Calculations with PET-OMat-S in UPET are used to find a suitable biaxial strain in the (100) plane for TbCo2Ni3 (Cmmm). The target is a volume per atom of 13.445 Å³. The tolerance is 0.020 Å³. Runs are possible only at the following settings: -2, -1, 0 and +1 %.

Run one uses 0 %. It yields 13.609 Å³.

The current value is too high. It is known that stretching a crystal usually gives it more volume. The search therefore moves to -2 %, which gives 13.293 Å³.

The linear estimate through the two latest points is -1.0 %. Rounded to an available setting, this is -1 %. The calculation there gives 13.449 Å³.

This meets the tolerance. The workflow ends the search.